## Finding the thickness of a film with (11-20) faces at which HfSiC2 (P3m1) reaches a target band gap

To find the thickness of a film with (11-20) faces that brings the band gap of HfSiC2 (P3m1) to 1.23 eV (tolerance 0.03 eV), we ran a series of LDA calculations in VASP 6.6.1. Only the settings 5, 6.7, 8.3 and 10 Å are accessible in the present set of runs.

The first run, at 10 Å, gives 1.33 eV.
8.3 Å was tried next, because the first run, made at the end of the range of settings, gave a value that was too high and left candidates on one side only. It gave 1.22 eV.
Since this result is within the tolerance, no further runs were needed. In total, the search took two runs.